### The volume per atom across crystals of space group P4/mmm: looking for a given value

Among 9 crystals of space group P4/mmm, one with a volume per atom of 13.6 Å³ is wanted. Results within 0.1 Å³ count as a match. The volume per atom comes from CHGNet 0.3.0+D3(BJ) calculations in the chgnet package, done for one candidate after another.

The table below shows the known mean atomic mass of each candidate.

```
candidate,mean atomic mass (u)
Sr2ZrTiO6,41
Sr2TiSnO6,44
Ba2ZrTiO6,51
BaSrHf2O6,68
KLaSn2O6,51
Ba2TiSnO6,54
Sr2NbAlO6,39
Sr2HfTiO6,50
Ca2TiSnO6,34
```

Earlier results for crystals of space group P4/mmm show a trend. Those with a higher mean atomic mass mostly have a larger volume per atom. We use this to guide the choice. For the first run, I chose Sr2TiSnO6. Its calculated volume per atom is 12.9 Å³. Since the value is too low, the search moves to a higher mean atomic mass. The next candidate is Ba2TiSnO6, with 54 u. It gives 13.7 Å³. The result lies within the tolerance. This crystal is the answer, found after two runs.